Among 15 crystals that contain iron, we seek one with a maximum instantaneous d-shell moment of 1.957 μB within 0.030 μB. The maximum instantaneous d-shell moment is calculated for one candidate at a time with PBEsol+DMFT in w2dynamics 1.1.5 on the bands of Quantum ESPRESSO 7.5. The crystal structures entering these calculations had been optimized with PBEsol. The calculations assume a paramagnet at 600 K. The maximum lasting d-shell moment of each candidate, known from earlier calculations, is listed below.

| candidate | max. lasting moment of a d shell (μB) |
|---|---|
| FeCo (WC type) | 0.663 |
| FePt (P4/mmm) | 2.542 |
| Fe3Co5 (I4/mmm) | 1.628 |
| FeSn (P6/mmm) | 1.365 |
| Mn4Al5Fe (P4/mmm) | 2.243 |
| Mn3Zn12Fe (Im-3m) | 2.204 |
| FeNi3 (Cu3Au type) | 2.514 |
| Fe6Ge2B (P-62m) | 1.622 |
| AlFe7 (I4/mmm) | 2.210 |
| MnFe (R-3m) | 0.655 |
| FeCu3Se2S2 (Cmm2) | 2.237 |
| Ti3FeS6 (R-3) | 0.445 |
| FeRh2Se4 (P-1) | 1.339 |
| Fe3Ni7PdPt (Pmmm) | 2.642 |
| FeRu2Sn3 (Imma) | 2.527 |

Among crystals that contain iron, previous calculations indicate that a larger maximum lasting d-shell moment generally accompanies a larger maximum instantaneous d-shell moment, and the selection is made accordingly.

1. The first candidate is FePt, with a calculated maximum instantaneous d-shell moment of 2.790 μB.
2. The result being too high, the search proceeds to FeCo, whose maximum lasting d-shell moment of 0.663 μB is smaller. It returns 1.943 μB.

Accordingly, this is the crystal in question, and the search ends here.